Which of 10 crystals of two elements has a mean nearest-neighbour distance of 2.107 Å, within 0.030 Å? To answer this, RPBE calculations are run in the unnamed plane-wave code on one candidate after another. The following table gives the mean atomic mass of each candidate, which is known beforehand.

| candidate | structure | mean atomic mass (u) |
|---|---|---|
| ZrO2 | P4_2/mnm | 41.07 |
| GaAs | zinc blende | 72.32 |
| IrRu11 | Pmm2 | 108.67 |
| HfV2 | cubic Laves | 93.46 |
| AlAs | zinc blende | 50.95 |
| NbN | rock salt | 53.46 |
| BAs | zinc blende | 42.87 |
| MnTe | NiAs type | 91.27 |
| LiAu | CsCl type | 101.95 |
| InAs | zinc blende | 94.87 |

The choice was guided by a trend seen in earlier results for crystals of two elements, namely that a higher mean atomic mass mostly comes with a larger mean nearest-neighbour distance.

As a starting point, LiAu is calculated, giving a mean nearest-neighbour distance of 2.749 Å. With the result too high, BAs is chosen next for its lower mean atomic mass of 42.87 u. It gives 2.096 Å. This value meets the target within the tolerance, so this crystal is the one being looked for.